## Screening crystals of three elements by maximum zone-centre phonon frequency without LO shift

Using PBEsol in Quantum ESPRESSO 7.5, we searched among 9 crystals of three elements for one whose maximum zone-centre phonon frequency without LO shift is 210 cm⁻¹, allowing a deviation of 20 cm⁻¹, and calculated the candidates one by one.

The volume per atom of each candidate is known from earlier calculations and is listed in the table below.

| candidate | volume per atom (Å³) |
|---|---|
| Li8PbO6 (R-3) | 9.19 |
| NbGaPt (half-Heusler) | 17.93 |
| CsInS2 (R-3m) | 26.14 |
| MgBeSe2 (P3m1) | 21.30 |
| GaInSb2 (P3m1) | 31.49 |
| Rb2PdCl6 (Fm-3m) | 26.56 |
| Ca2AsI (R-3m) | 29.77 |
| MgSiO3 (R-3) | 8.85 |
| ZrInAu2 (Heusler) | 18.90 |

The selection was guided by the trend seen earlier for crystals of three elements, in which a larger volume per atom mostly comes with a lower maximum zone-centre phonon frequency without LO shift.

A first calculation, for Ca2AsI, yielded a maximum zone-centre phonon frequency without LO shift of 231 cm⁻¹.

This is too high, so we turned next to a crystal with a larger volume per atom, namely GaInSb2, whose volume per atom is 31.49 Å³. It gave 205 cm⁻¹.

That matches the target of 210 cm⁻¹, and the search was complete.